The aim was a band gap of 3.244 eV for MgGa2O4 (spinel), with a tolerance of 0.030 eV, reached by varying the share of Ga replaced by In. All runs were done in GPAW at the HSE06@PBE level. Structural relaxation had been done beforehand with PBE. Runs were available for 0, 25, 50, 75 and 100 %, and only for these.

The search began at 50 %, which gave 3.562 eV. Since the result was too high and a single run gave no direction, a second run followed at 100 %. The result was 3.254 eV. This lay close enough to 3.244 eV, and the search was ended after two runs.